The task is to find, among 11 films that contain phosphorus, a crystal whose ionisation energy is 6.5 eV to within 0.2 eV. Each candidate is calculated in turn with PBE0@PBE, using GPAW. Before these calculations, all structures were relaxed with a different method, PBE.

The table below lists the band gap of every candidate, taken from earlier calculations.

| candidate | crystal structure | film | band gap (eV) |
|---|---|---|---|
| B7As2P5(110) | – | 11 Å, As at the surface | 1.789 |
| GaAlP2(11-20) | P3m1 | 7.8 Å | 3.170 |
| Ga5AsP4(010) | Cm | 5.9 Å | 1.759 |
| AlGa2P2N(100) | Imm2 | 7.3 Å | 1.919 |
| Al8SbAs4P2N(11-20) | – | 8 Å, N at the surface | 2.566 |
| InP(110) | zinc blende | 4.2 Å | 3.178 |
| AlPO4(100) | I-4 | 7.6 Å | 6.253 |
| GaInAsP(11-20) | P3m1 | 8.3 Å | 2.617 |
| Al2GaP3(010) | Imm2 | 5.8 Å | 1.878 |
| AgPS3(110) | C2/m | 22.6 Å | 3.303 |
| ZnP2O6(001) | C2/c | 4.7 Å | 5.408 |

Earlier results for films that contain phosphorus show that those with a larger band gap mostly have a higher ionisation energy, and we use this to guide the choice of candidates.

We begin the search with AlPO4(100), obtaining an ionisation energy of 10.2 eV. Because the value is above the target, we look for a smaller band gap and take GaInAsP(11-20) (2.617 eV). Its result is 6.0 eV. From the last two results, a linear estimate gives a band gap of roughly 3.050 eV. Among the candidates left, GaAlP2(11-20) is nearest with 3.170 eV. The result is 6.5 eV. This matches the target of 6.5 eV, so the search stops after three runs.